Sought: a crystal among 10 crystals that contain oxygen whose band gap is 4.1 eV, within 0.2 eV. The band gap is obtained with MVS in VASP, for one candidate at a time. The structures used here were obtained beforehand by relaxation with r2SCAN.

Known values of the mean atomic mass for the candidates are given in the following table.

```
candidate  structure  mean atomic mass (u)
AlBiO3           R3c                  56.8
SrCaO2          R-3m                  39.9
CaO        rock salt                  28.0
Si2GeO6           C2                  25.0
SiO2          P3_221                  20.0
Pt2SeO        P4/mmm                 121.3
TiVO4           Pnc2                  27.1
Y6O            P-31m                  78.5
SrCaO2        P4/mmm                  39.9
Ca4Bi2O       I4/mmm                  84.9
```

A trend known from earlier results for crystals that contain oxygen was used: a higher mean atomic mass mostly goes with a smaller band gap. First, Si2GeO6 is calculated, giving a band gap of 6.1 eV. With the result too high, SrCaO2 (R-3m) is taken next, as its mean atomic mass of 39.9 u is higher. It gives 4.0 eV. The target 4.1 eV is thereby met, so this crystal was taken as the one looked for.